# Finding a crystal with a target band gap among crystals of three elements

I ask which of 13 crystals of three elements has a band gap of 2.5 eV, within 0.1 eV, and calculate the band gap one candidate at a time with PBEsol in Quantum ESPRESSO 7.5. For the crystal structures, I relied on a prior relaxation performed with PBE. Below, the candidates are listed with their mean atomic mass, which is already known.

| candidate | mean atomic mass (u) |
|---|---|
| Ga2InSb3 (Imm2) | 103.26 |
| GaInN2 (R-3m) | 53.14 |
| TiMoN2 (P-3m1) | 42.96 |
| GaAlN2 (R3m) | 31.18 |
| ZrSiC2 (P3m1) | 35.83 |
| Mg3ZnO4 (P2_1/m) | 25.29 |
| LaTiO3 (cubic perovskite) | 46.95 |
| Sc3GaN4 (Pmm2) | 32.58 |
| ZrCo6Ge6 (P6/mmm) | 67.74 |
| Nb2CdSe6 (P4_2/mnm) | 85.78 |
| Sc2GaN3 (P-3m1) | 33.61 |
| Zr3TiO8 (Amm2) | 37.46 |
| VGaO4 (Pmc2_1) | 30.78 |

Among crystals of three elements, a higher mean atomic mass has mostly gone with a smaller band gap in earlier results, and I rely on this to choose among the candidates.

I begin with GaInN2 and find a band gap of 0.2 eV.

Since the value is too low, the next candidate should have a lower mean atomic mass. I take Mg3ZnO4 (25.29 u), which yields 3.1 eV.

From a linear estimate based on the last two results, I expect the target near a mean atomic mass of 31.05 u. The nearest remaining candidate is GaAlN2, at 31.18 u, which yields 2.5 eV.

This crystal is the one sought, as its value is close enough to 2.5 eV to meet the tolerance.